# Selecting, from crystals of space group I4mm that contain molybdenum, a crystal of given Young's modulus

This section searches 8 crystals of space group I4mm that contain molybdenum for one whose Young's modulus equals 77.23 GPa, allowing a deviation of 10.00 GPa. Each candidate is calculated separately in UPET 0.3.1 with PET-OMat-S. Values of the formation energy, obtained in earlier calculations, are available for all candidates and are given below.

```
candidate   formation energy (eV/atom)
MnAl4FeMo6                      -0.138
NbWMoSi6                        -0.419
MnAlMo                          -0.224
Ti2MoCN2                        -1.019
Al6CuRuMo                       -0.043
GaFeMo                          -0.070
WMo3Si4Ge4                      -0.229
Al6CuIrMo                       -0.173
```

The choice of candidates draws on earlier results for crystals of space group I4mm that contain molybdenum, which indicate that a higher formation energy mostly goes together with a lower Young's modulus.

As the first candidate, MnAlMo is calculated, yielding a Young's modulus of 262.00 GPa. This value is too high, so a crystal with a higher formation energy is considered next: GaFeMo, whose formation energy is -0.070 eV/atom. It gives 233.41 GPa. To lower the result, a candidate with a higher formation energy is selected, namely Al6CuRuMo (-0.043 eV/atom). It yields 74.53 GPa. As this value is within the tolerance of the target, the search is concluded, and this crystal is the one sought.